## Setting biaxial strain in the (0001) plane to reach a chosen volume per atom in GaCuS2 (R-3m)

The volume per atom of GaCuS2 (R-3m) is to be brought to 15.99 Å³, within 0.06 Å³, by adjusting the biaxial strain in the (0001) plane. All runs use r2SCAN in GPAW 26.7.0. The admissible settings are limited to -3, -1.5, 0, +1.5 and +3 %.

The search begins at 0 %, which gives 15.69 Å³.
At this stage the result is too low. It is known that stretching a crystal usually gives it more volume. The search therefore moves to +3 %, where the value is 16.26 Å³.
On a linear estimate from the last two runs, about +1.6 % is required. The run at +1.5 %, closest to this, gives 15.97 Å³.
With this result inside the tolerance, the search stops.

The runs described above are collected in the table that follows, ordered as they were performed.

```json
[
  {"strain (%)": 0, "volume per atom (Å³)": 15.69},
  {"strain (%)": 3, "volume per atom (Å³)": 16.26},
  {"strain (%)": 1.5, "volume per atom (Å³)": 15.97}
]
```